# Finding the biaxial strain in the (001) plane that gives In3As2P (Pmm2) its target density

At which biaxial strain in the (001) plane does the density of In3As2P (Pmm2) come to 5.356 g/cm³, within 0.010 g/cm³? We answer this with PBEsol runs in the unnamed code. The only settings we can calculate are -2, -1, 0, +1 and +2 %.

We start at 0 % and get 5.336 g/cm³. The value so far is too low. Since stretching a crystal usually lowers its density, the next run moves to -1 %, which gives 5.385 g/cm³. The target of 5.356 g/cm³ lies between the results for -1 % and 0 %, which are neighbouring settings, but neither result falls within the tolerance. The closest is 0 %, with 5.336 g/cm³. A straight line between the two results reaches the target at about -0.4 %. The search ends without a match.